The aim is to identify which of 10 crystals that contain phosphorus has a mean nearest-neighbour distance of 2.398 Å, within 0.020 Å. The mean nearest-neighbour distance is calculated for one candidate at a time, using PET-OMAD-S in UPET.

The mean atomic mass is already known for each candidate and is listed in the following table.

```
candidate,mean atomic mass (u)
Al2In2Sb3P (P3m1),84.98
Al2AsP (Pmc2_1),39.96
VWPC (R3m),69.44
Ba3BPO7 (P6_3mc),47.15
AlGaInP3 (Imm2),50.74
AlGaIn4AsP5 (Cm),65.48
Al3SbAs3P (Pm),57.31
In5AsP4 (I-4m2),77.29
In8As4PN3 (R3m),80.70
Al4Ga2Sb4AsP (P3m1),70.03
```

Previous calculations on crystals that contain phosphorus show a tendency for the mean nearest-neighbour distance to be larger when the mean atomic mass is higher. This tendency informs the choice of the next candidate.

Starting with Ba3BPO7, the result obtained is 1.777 Å.

The value lies below the target. The search therefore moves to Al2In2Sb3P, whose mean atomic mass of 84.98 u is higher, and obtains 2.598 Å.

From the last two results, a linear estimate indicates a mean atomic mass of approximately 75.76 u. The next candidate is therefore In5AsP4 (77.29 u), with the result 2.558 Å.

A linear estimate from the two most recent results puts the target near a mean atomic mass of 46.53 u. The nearest remaining candidate is AlGaInP3 (50.74 u), which yields 2.398 Å.

This crystal is therefore the one sought, and the search ends after four runs.